### Locating a desired value of formation energy among crystals of space group R3m that contain carbon

The question is which of 11 crystals of space group R3m that contain carbon has a formation energy of 0.27 eV/atom, within 0.05 eV/atom. The formation energy is calculated with r2SCAN in GPAW, one candidate at a time.

Earlier calculations give the volume per atom for each candidate, as shown below.

```
candidate  volume per atom (Å³)
HfVCN                     10.50
TiTaCN                    10.43
CrMoSiC                   11.69
HfTiCN                    11.02
TiWSiC                    13.05
TiCrSiC                   11.84
Si3C                      14.71
ZrVCN                     10.66
TiVCN                      9.32
TiTaC                     13.54
TaWSiC                    13.53
```

Among crystals of space group R3m that contain carbon, a larger volume per atom has in earlier results mostly gone with a higher formation energy, which served as a guide in choosing the next candidate.

1. The search begins with TiWSiC, which gives −0.36 eV/atom.
2. Too low a value calls for a larger volume per atom, so Si3C, with 14.71 Å³, follows and gives 0.29 eV/atom.

This crystal is therefore the one that was sought, and the search ended there.